### Matching a wanted band gap within crystals of space group Cmcm

The question is which of 11 crystals of space group Cmcm has a band gap of 2.88 eV. A tolerance of 0.10 eV is allowed. Each candidate is calculated one at a time with HSE06@PBE in GPAW 26.7.0. The crystal structures were relaxed beforehand with PBEsol. The following table shows the mean atomic mass for each candidate. These values are known in advance.

| candidate | mean atomic mass (u) |
|---|---|
| CdAgPO4 | 45.0 |
| Hf2ZnO5 | 62.8 |
| TlCl | 119.9 |
| K2AgAs | 65.2 |
| Al2SnO5 | 31.6 |
| MgAgPO4 | 32.4 |
| Ga2O3 | 37.5 |
| SrAgPO4 | 41.5 |
| NaBH4 | 6.3 |
| CaAgPO4 | 34.7 |
| CaLi2Nb2O7 | 29.3 |

Earlier results for crystals of space group Cmcm show a pattern. Those with a higher mean atomic mass mostly have a smaller band gap. This guides the choice.

First candidate: SrAgPO4, with a band gap of 3.70 eV. Too high. The next candidate needs a higher mean atomic mass. We take Hf2ZnO5, at 62.8 u. The result is 5.81 eV. The value for Hf2ZnO5 moved further from the target. The tendency with mean atomic mass does not hold here. The search proceeds. Since the value is too high, we picked TlCl, which has a higher mean atomic mass of 119.9 u. The result is 2.90 eV. That is the crystal we wanted. The search took three runs.